Out of 11 crystals that contain yttrium, the aim was to find one with a volume per atom of 21.229 Å³, allowing 0.700 Å³. Candidates were calculated one after another with r2SCAN in the unnamed code. The table below listed the candidates with their mean atomic mass, which was known before the search began.

```
candidate,structure,mean atomic mass (u)
YV2AlO8,I-4,28.8
LuY2ScO6,Cm,49.4
Li2YSbTe4,P2/m,91.9
YNbO4,C2/m,41.0
LaY2ScO6,P3m1,45.8
LaYO3,C2/m,55.2
YGa2,P6/mmm,76.1
YCd4BiO4,P4/mmm,81.2
Y2ScGaN4,Pm,43.6
YAl2InO6,Cm,35.4
Y4P2Te3,P-43m,88.9
```

Among crystals that contain yttrium, earlier results showed that the volume per atom was mostly larger where the mean atomic mass was higher. The search followed this trend. Starting with Y2ScGaN4, we found a volume per atom of 15.276 Å³. Since the value was below the target, the search moved to a higher mean atomic mass with LaYO3, at 55.2 u, which gave 14.897 Å³. Contrary to the rule of thumb, the value for LaYO3 lay further from the target, which showed that mean atomic mass alone did not decide the outcome. We continued. Since the value was below the target, the search moved to a higher mean atomic mass with YGa2, at 76.1 u, which gave 20.827 Å³. The value was close enough to 21.229 Å³, and the search stopped with this crystal.